Sr2TiO4 (I4/mmm): adjusting biaxial strain in the (001) plane to reach a chosen birefringence

This search fixes the biaxial strain in the (001) plane for which Sr2TiO4 (I4/mmm) reaches a birefringence of -0.058, give or take 0.001. Calculations: PBEsol, VASP 6.6.1. The only settings we can calculate are 0, +0.5, +1 and +1.5 %.

Starting point 0 %. Result: -0.069.

The first run uses a setting at the edge of the range and falls short. With settings left on one side only, the search moves to +1 %, which yields -0.058. The result falls within the tolerance, and the search ends.